Among 12 crystals of space group P1, one is sought whose static permittivity equals 9.24 within 0.10. The candidates are calculated one after the other with r2SCAN in the unnamed code.

The table below lists the band gap of each candidate, as obtained in earlier calculations.

\begin{tabular}{lr}
\hline
candidate & band gap (eV) \\
\hline
AlGa3InBP6 & 1.5 \\
ZnBeTeSe & 2.2 \\
Ti3GeN4O2 & 2.6 \\
MgGa2TeSe3 & 2.2 \\
GaAg2BSe3S & 1.6 \\
AlAgSiTe3Se & 1.7 \\
Si3GeN4O2 & 4.9 \\
Zn4SiGe3N8 & 2.4 \\
Mg2GeSnAsP3 & 1.7 \\
Si9Ge3N16 & 4.6 \\
ScGaSiGeO7 & 4.6 \\
In4Se5S & 1.6 \\
\hline
\end{tabular}

The choice is guided by earlier results for crystals of space group P1: where the band gap is larger, the static permittivity mostly takes a smaller value.

1. The first candidate is AlAgSiTe3Se, whose static permittivity comes out as 9.89.
2. The value is too high. Taking ZnBeTeSe next, whose band gap is 2.2 eV and thus larger, gives 9.33.

The search is thus complete: this crystal meets the requirement within the tolerance.